**Selecting crystals that contain zinc by their band gap: a worked example**

Among 10 crystals that contain zinc, we look for a band gap of 0.997 eV with a tolerance of 0.100 eV. The band gap of each candidate is calculated with PBE in GPAW, one at a time. The crystal structures were relaxed beforehand with a different method, PBEsol.

The table below lists the mean atomic mass of each candidate, which is already known.

```
candidate            mean atomic mass (u)
ZnSe2 (Pa-3)                           74
Zn2Cd2TeSeS2 (Fmm2)                    78
Zn6Cd2TeSeS6 (Pm)                      64
Mg2Zn3CdS6 (P3m1)                      46
NbZn2Ni9 (P4/mmm)                      63
ZnGeSn2O6 (R3)                         47
ZnF2 (rutile)                          34
ZnAlGaO4 (Imma)                        32
Hf2ZnCuSi4 (P-4m2)                     75
Zn2Be2Te2SeS (P3m1)                    64
```

Earlier results for crystals that contain zinc show that those with a higher mean atomic mass mostly have a smaller band gap. This rule guides the choice of the next candidate.

1. The first calculation is for Zn6Cd2TeSeS6 and gives 0.658 eV.
2. The result is below the target. The next choice is a crystal with a lower mean atomic mass: NbZn2Ni9, at 63 u. It gives 0.000 eV.
3. Against the expected tendency, NbZn2Ni9 moved the result away from the target. The mean atomic mass alone does not determine the outcome. The search goes on. To raise the result, we choose a lower mean atomic mass. The candidate ZnGeSn2O6 (47 u) gives 1.026 eV.

So the answer is ZnGeSn2O6, with 1.026 eV, found after three runs.